Screening crystals of three elements for a specified mean nearest-neighbour distance

Sought: one of 14 crystals of three elements with a mean nearest-neighbour distance of 1.80 Å, within 0.03 Å. Candidates are calculated one at a time with r2SCAN in VASP.

Each candidate is listed with its known mean atomic mass:

```
candidate	mean atomic mass (u)
GeSn2C7 (Imm2)	39
ZrRu6Si6 (P6/mmm)	67
Au4NF (I-4m2)	137
Ga2InP3 (Cmc2_1)	58
Pt4Se3S (P-1)	131
In3AsP2 (Cc)	80
PtSn3P2 (P1)	102
LiAg2F4 (spinel)	43
TiAlCu2 (P4/mmm)	50
LiCuH2 (P4/mmm)	18
Ni4Si3Sn (Pmm2)	55
AuSn2Sb2 (C222)	136
GaInO3 (R-3c)	47
CaWS4 (I4_1/a)	59
```

Within crystals of three elements, earlier results show mean atomic mass and mean nearest-neighbour distance mostly rising together, a higher mean atomic mass with a larger mean nearest-neighbour distance. This guides the search. Starting with LiAg2F4 gives a mean nearest-neighbour distance of 2.02 Å. This is too high, so the next candidate has a lower mean atomic mass: LiCuH2, with 18 u. It gives 1.81 Å. The result is within the tolerance. This crystal is the one sought, found after two runs.